**Selecting among films that contain indium by ionisation energy**

The question is which of 14 films that contain indium has an ionisation energy of 4.61 eV, within 0.03 eV. The ionisation energy is calculated with PBEsol in VASP, for one candidate at a time. The table below lists the band gap of each candidate. These values come from earlier calculations.

```
candidate,crystal structure,film,band gap (eV)
Ga2In2AsPN2(11-20),–,"7 Å, P at the surface",0.16
Na2In3AgS6(010),C2/m,17.0 Å,1.14
Ga2InN3(100),Cmc2_1,14.9 Å,1.17
InAgGe2O6(11-20),R-3,5.2 Å,0.86
Ga2In2SbAs3(010),Cm,6.3 Å,0.17
AlGa2InSb4(11-20),P3m1,4.4 Å,1.33
AlGaInN3(100),P2_1,4.9 Å,0.81
Al3In2As5(100),Imm2,6.2 Å,0.35
In3Au2I5(001),–,"12 Å, Au at the surface",1.07
In3As2N(100),Imm2,8.0 Å,0.76
Ga2InP3(010),Imm2,17.7 Å,0.78
AlInAsP(010),Cc,12.2 Å,1.15
Al2GaInSb2P2(010),Cm,4.1 Å,1.60
Ga2InAs2P(100),I-4m2,4.0 Å,1.14
```

Among films that contain indium, the band gap and the ionisation energy mostly rise together. So a larger band gap points to a higher ionisation energy. This guides the next choice.

The first calculation is for Al2GaInSb2P2(010). Its ionisation energy is 5.35 eV. The value is too high. So the search moves to a smaller band gap. The next candidate is In3As2N(100) (0.76 eV), which gives 5.09 eV. Since this is too high, Ga2In2SbAs3(010) is chosen next. Its band gap, 0.17 eV, is smaller. It gives 4.86 eV. This lies above the target. A crystal with a smaller band gap is tried next: Ga2In2AsPN2(11-20), at 0.16 eV. The result is 4.62 eV. This is the crystal that was looked for. The search ends here.